Out of 13 crystals of three elements, we want the one with a density of 5.6 g/cm³, within 0.2 g/cm³. Calculations use PBE in VASP 6.6.1 and treat one candidate at a time.

The following table gives the known mean atomic mass of each candidate.

| candidate | mean atomic mass (u) |
|---|---|
| TiSnS4 (P4/mmm) | 49.1 |
| MgIr2H2 (P6/mmm) | 82.2 |
| ZrSn3O8 (Cmmm) | 47.9 |
| Zn4BeO (F-43m) | 47.8 |
| Be3Se2S (Imm2) | 36.2 |
| TlMoS2 (P4/mmm) | 91.1 |
| YNbN2 (P4/mmm) | 52.5 |
| GeBiO4 (F-43m) | 57.6 |
| ZrSnTe4 (F-43m) | 120.1 |
| SrLiBr3 (Pm) | 66.9 |
| Mg2ZnO3 (Cmc2_1) | 27.0 |
| Al3Ga3N2 (P-3m1) | 39.8 |
| ScB2P3 (P4mm) | 26.6 |

Among crystals of three elements, a higher mean atomic mass has so far mostly gone with a higher density. This guides the choice of the next candidate. We start with Mg2ZnO3 and obtain 3.7 g/cm³. With the value too low, the next choice is Zn4BeO, which has a higher mean atomic mass of 47.8 u and gives 5.6 g/cm³. That makes it the crystal we set out to find.